The aim is to find the uniaxial strain along z at which the pressure of Al2O3 (corundum) reaches -5.08 GPa, within 0.20 GPa, using PBEsol calculations in the unnamed plane-wave code. At present, the calculations can be carried out at +0.75, +1.5, +2.25 and +3 % only.

The search begins at +0.75 %, which gives -1.71 GPa.

Our value at this stage is too high, and stretching a crystal lowers the pressure in it. The next setting is therefore +1.5 %, with a result of -3.37 GPa.

Next, +2.25 % is chosen as the setting nearest to +2.27 %, where a straight line through the last two runs meets the target. It gives -4.96 GPa.

Being within the tolerance, this result concludes the search.